Question: at which strain along [001] under uniaxial stress does PbSe (rock salt) reach a density of 7.91 g/cm³, to within 0.01 g/cm³? The answer comes from PET-OMat-S calculations run in UPET. Keep in mind that results exist only at 0, +1.5, +3 and +4.5 %.

A first calculation at +4.5 % comes out at 7.65 g/cm³.

So far the result is too low. We know that stretching a crystal usually lowers its density, so the search moves to +1.5 %. That run gives 7.82 g/cm³.

From the last two runs, a linear estimate gives roughly -0.1 %. The next run is at 0 %, the nearest available, and gives 7.91 g/cm³.

This lands within the tolerance around the target of 7.91 g/cm³, so no further runs are needed.